# Mean nearest-neighbour distance of Sc4InN5 (Immm) as a function of biaxial strain in the (001) plane

Problem: at which biaxial strain in the (001) plane does the mean nearest-neighbour distance of Sc4InN5 (Immm) reach 2.250 Å, within 0.002 Å? Calculations with MACE-MPA-0+D3(BJ) in MACE 0.3.16 answer this. The set of settings for which results can be obtained is limited to -1.5, 0, +1.5 and +3 %.

A first calculation at 0 % returns 2.224 Å.

The value so far is too low. Since stretching a crystal usually moves its atoms apart, the next run uses +3 %. It gives 2.250 Å.

This meets the target 2.250 Å within the tolerance. The search ends, having taken two runs.